### Which of the point defects in crystals that contain phosphorus has the wanted change in volume per atom

We look for a crystal among 9 point defects in crystals that contain phosphorus whose change in volume per atom is −5.052 %, to within 0.200 %. Candidates are calculated one by one with PET-OMat-S in UPET 0.3.1.

The table below lists the distance to the site's neighbours of each candidate, taken from earlier calculations.

| candidate | crystal structure | defect | mean distance to neighbours (Å) |
|---|---|---|---|
| Al4Sb2AsP | R3m | Zn-doped, cell of 32 atoms | 2.506 |
| Ca2Cu6P5 | I4/mmm | 10% Te | 2.771 |
| Ga5In2As2P5 | R3m | 25% Se | 2.590 |
| In5P3N2 | R3m | Ru-doped, cell of 30 atoms | 1.879 |
| AlGaIn2As2P2 | Fmm2 | Fe-doped, cell of 32 atoms | 2.371 |
| Al2GaAsP2 | I-4m2 | 10% Pb | 2.681 |
| WP2 | Cmc2_1 | 12.5% C | 1.876 |
| In4As3P | Amm2 | 8.33% Sn | 2.781 |
| Al3GaSb2AsP | Pm | Sn-doped, cell of 32 atoms | 2.642 |

For point defects in crystals that contain phosphorus, earlier results suggest that a larger distance to the site's neighbours usually comes with a larger change in volume per atom, and the search follows this.

Starting with Ru-doped In5P3N2, we obtain −2.170 %.

The value is too high, which points to a smaller distance to the site's neighbours. The next choice, WP2 with 12.5% C at 1.876 Å, yields −5.099 %.

This is the crystal we were looking for, and the search ends here.